## Finding the strain along [11-20] under uniaxial stress that sets the uniaxial stress of SnS2 (P6_3mc)

The aim is to find the strain along [11-20] under uniaxial stress at which SnS2 (P6_3mc) has a uniaxial stress of -2.613 GPa within 0.200 GPa, using r2SCAN+D3(BJ) calculations in VASP. Runs are available only at -2, -1, +1 and +2 %.

The first run, at +1 %, gives 1.187 GPa.

The current value is too high, and more stretching needs more tensile stress. This points to -2 % as the next setting. It gives -2.689 GPa. The search is complete after two runs, since this value is within the tolerance.